Finding the biaxial strain in the (100) plane that gives NbP (I4_1md) a chosen maximum zone-centre phonon frequency without LO shift

This section looks for the biaxial strain in the (100) plane at which NbP (I4_1md) has a maximum zone-centre phonon frequency without LO shift of 384.41 cm⁻¹. A deviation of 0.40 cm⁻¹ is allowed. The calculations use PBEsol in GPAW 26.7.0. We were limited to runs at 0, +0.5, +1 and +1.5 %.

At 0 %, the first run gives 392.22 cm⁻¹. A value above the target at the end of the range leaves only one direction open. The run with +1 % comes next and gives 386.02 cm⁻¹. The last step went the right way but not far enough. The next run is therefore at +1.5 %, further on. It gives 384.18 cm⁻¹. This is within the tolerance. The search is complete.